### Crystals of space group Cm: identification of a crystal with a specified minimum direct gap

A crystal with a minimum direct gap of 1.282 eV (tolerance 0.100 eV) is sought among 8 crystals of space group Cm. Each candidate is calculated in turn, using HSE06@PBE in GPAW. Geometries: relaxed earlier with r2SCAN.

The candidates are listed with their known mean atomic masses:

```
candidate  mean atomic mass (u)
HfSnO4                     60.2
Al5InAs5P                  54.6
AlGa4As5                   68.0
Mg2CdGeO4                  37.2
Cs4As3Cl3                  86.3
AlIn3AsP3                  67.4
YAlO3                      32.8
SiGe                       50.4
```

Previous results show that, for crystals of space group Cm, the mean atomic masses and minimum direct gaps mostly move in opposite directions: a higher mean atomic mass goes with a smaller minimum direct gap. The choice was made accordingly.

The search begins with HfSnO4, which gives 4.643 eV.

Since the result is too high, Cs4As3Cl3 follows, its mean atomic mass being higher at 86.3 u. It gives 1.026 eV.

To raise the value, AlGa4As5 is calculated (mean atomic mass 68.0 u, lower): 1.494 eV.

No untried candidate lies between 68.0 u and 86.3 u in mean atomic mass, which is the range indicated for the wanted crystal by the results and the search rule. The search was therefore stopped after three runs. Closest value recorded: 1.494 eV, for AlGa4As5.